For InAs (zinc blende), we want to find the share of In replaced by Al at which the Poisson's ratio comes to 0.273, within 0.002. We answer this with calculations using PBEsol in VASP 6.6.1. Before we look for an answer, keep in mind that calculations can only be run at a fixed set of settings, namely 25, 50, 75 and 100 %.

Our first calculation is at 25 %, and the result is 0.289. With 50 %, the next run gives 0.285. We chose this setting because the first run, made at one end of the range, gave a value that was too high, which leaves only the settings on one side. The value moved toward the target without reaching it. The next run goes further, to 75 %, and gives 0.278. The last two runs define a straight line, and that line reaches the target near 93 %. The closest setting on offer is 100 %. It gives 0.270. Here no available setting gives the target. The neighbouring settings 75 % and 100 % give results on either side of 0.273, yet both fall outside the tolerance. The nearest result comes from 100 %, which gives 0.270. If we draw a straight line between the two results, it meets the target at about 91 %.

It helps to see all the runs side by side, so they are summarized below in the order in which they were done.

```
share replaced (%)  Poisson's ratio
25                            0.289
50                            0.285
75                            0.278
100                           0.270
```